This section determines the biaxial strain in the (001) plane that gives ZnCd3Se2S2 (Pm) an in-plane stress of -1.2 GPa, within 0.2 GPa, from PBEsol calculations in VASP 6.6.1. The available settings are limited to -2.4, -1.2, +1.2 and +2.4 %.

A first run at -2.4 % gives a value of -2.5 GPa. So far the result is too low. From physics, more stretching needs more tensile stress. This points to +1.2 %, and the run gives 1.2 GPa. A linear estimate from the last two runs places the target near -1.1 %. We run the closest available setting, -1.2 %, and obtain -1.2 GPa. This value is within the tolerance, which ends the search.

The table below lists all runs described above in the order in which we performed them.

```
strain (%)	in-plane stress (GPa)
-2.4	-2.5
1.2	1.2
-1.2	-1.2
```